### Picking a candidate from crystals of four elements with a given mean nearest-neighbour distance

To find which of 12 crystals of four elements has a mean nearest-neighbour distance of 2.536 Å within 0.020 Å, I calculated the mean nearest-neighbour distance for one candidate at a time with r2SCAN in VASP. The mean atomic mass of each candidate, known in advance, is listed here.

| candidate | mean atomic mass (u) |
|---|---|
| MgZn3SeS3 (P3m1) | 49 |
| MgZn7Se2S6 (P3m1) | 52 |
| Al4NiRhRu2 (Pmm2) | 59 |
| YScTa2O8 (P2) | 52 |
| Zn4CdSe3S2 (R3m) | 67 |
| K2SnPbO4 (P-6m2) | 59 |
| Cd4SiSnO8 (F-43m) | 52 |
| Sc2GaInN4 (Pmmm) | 41 |
| CsLaSb2O7 (P4/mmm) | 57 |
| CdPb3Te3Se (Pmmm) | 149 |
| Al2In5As5P2 (R3m) | 76 |
| NaScHf2O6 (Amm2) | 52 |

Among crystals of four elements, a higher mean atomic mass has mostly gone together with a larger mean nearest-neighbour distance in earlier results, and we can use that to pick candidates. The calculation for Cd4SiSnO8, the first candidate, gives 1.944 Å. To bring the value up, the next candidate needs a higher mean atomic mass. That is Al2In5As5P2, with 76 u, which gives 2.539 Å. So this crystal is the one, found after two runs.